**Exercise: choosing among films that contain phosphorus by ionisation energy**

Task: search 15 films that contain phosphorus for an ionisation energy of 5.251 eV within 0.070 eV, running PBEsol in GPAW for one candidate at a time. The geometries come from an earlier relaxation with another method, PBE.

From earlier calculations, the candidates have the following values of band gap.

```
candidate        crystal structure                     film  band gap (eV)
Ga3SbP2(110)                     –  12 Å, Sb at the surface          0.193
Ga5SbP4(100)                  Imm2                    8.0 Å          1.122
SrIn2SbP(11-20)             P6_3mc                    8.8 Å          0.240
LiMgP(10-10)                 P-62m                   11.3 Å          0.550
Ga3AsP2(11-20)                P3m1                    5.9 Å          0.403
Ga2SbP(11-20)                 P3m1                    6.2 Å          0.399
Al4GaAs2P3(100)               Imm2                    7.9 Å          1.278
SrZnCdP2(0001)                   –  15 Å, Zn at the surface          0.414
AlGaInP3(11-20)               P3m1                    8.0 Å          1.392
AlGa2SbP2(100)               I-4m2                    8.1 Å          0.617
GaP(110)                         –   12 Å, P at the surface          1.128
Al2Ga2PN3(110)                Fmm2                   11.9 Å          0.896
Al4GaP5(100)                   I-4                    8.7 Å          0.681
SrMgCdP2(0001)                   –  15 Å, Mg at the surface          1.017
AlB2P3(11-20)                 P3m1                    6.8 Å          0.642
```

Earlier results for films that contain phosphorus show that a larger band gap mostly goes with a higher ionisation energy. This guides the choice.

Candidate 1 is AlGa2SbP2(100), which gives 4.784 eV.

To bring the value up, we choose a larger band gap. SrMgCdP2(0001) has 1.017 eV and gives 3.864 eV.

The result for SrMgCdP2(0001) moved away from the target, against the rule of thumb, so band gap is not all that counts. The search goes on. Since the value is too low, AlGaInP3(11-20) follows, its band gap being larger at 1.392 eV. It yields 5.438 eV.

A straight line through the last two results puts the target at a band gap of about 1.347 eV. Of the crystals left, Al4GaAs2P3(100) comes nearest (1.278 eV), and it gives 5.545 eV.

Against the rule of thumb, Al4GaAs2P3(100) lands further from the target. Clearly band gap alone does not decide, and we continue. To bring the value down, we choose a smaller band gap. Ga5SbP4(100) has 1.122 eV and gives 5.204 eV.

This is the crystal sought, found after five runs.